### Candidates among crystals of space group P3m1 that contain sulfur for a chosen band gap

The aim is to find which of 9 crystals of space group P3m1 that contain sulfur has a band gap of 0.620 eV, to within 0.030 eV. The band gap is calculated for one candidate at a time with vdW-DF-C09 in SIESTA.

Each candidate's mean atomic mass is available beforehand and is given in the table.

```json
[
  {"candidate": "W2TeS3", "mean atomic mass (u)": 99},
  {"candidate": "Cd2SeS", "mean atomic mass (u)": 84},
  {"candidate": "Hf3PtSe5S3", "mean atomic mass (u)": 102},
  {"candidate": "CdHgTeS", "mean atomic mass (u)": 118},
  {"candidate": "In4Te2SeS", "mean atomic mass (u)": 103},
  {"candidate": "ScGe2SbS5", "mean atomic mass (u)": 52},
  {"candidate": "Pt2SeS3", "mean atomic mass (u)": 94},
  {"candidate": "ZrHf3Se5S3", "mean atomic mass (u)": 93},
  {"candidate": "TaWTe3S", "mean atomic mass (u)": 130}
]
```

Candidates are picked using a trend seen in earlier results for crystals of space group P3m1 that contain sulfur, where a higher mean atomic mass mostly goes with a smaller band gap.

1. First, ZrHf3Se5S3 is calculated: 0.204 eV.
2. Too low, so ScGe2SbS5 is chosen next for its lower mean atomic mass of 52 u. Its result is 0.631 eV.

The search is complete after two runs, as this is the crystal sought.